One candidate at a time, B3LYP runs in VASP 6.6.1 look for a crystal among 9 crystals of four elements with a minimum direct gap of 1.33 eV, within 0.10 eV. Before these calculations, the crystal structures had been relaxed with r2SCAN. Below, the mean atomic mass of each candidate, known in advance.

```
candidate            mean atomic mass (u)
Zn5HgTe3S3 (P3m1)                   83.87
TiPbSO2 (P4/mmm)                    63.83
Zn2SiGeAs4 (Pc)                     66.40
Ga2CuAgSe4 (I-4)                    78.34
BaZrTi2O7 (Imma)                    39.66
YGe3H3O6 (R3m)                      31.22
SnPb4Se2S3 (I4/mmm)                120.16
Zn4Te2SeS (P3m1)                    78.47
Sc2InBN4 (P3m1)                     33.95
```

Among crystals of four elements, those whose mean atomic mass is higher have mostly shown a smaller minimum direct gap in earlier results. The search uses this as a guide.

The first candidate, Zn4Te2SeS, gives 1.58 eV.

To come down, the next choice is Zn5HgTe3S3, whose mean atomic mass of 83.87 u is higher. It gives 1.28 eV.

This crystal is the one the search was looking for.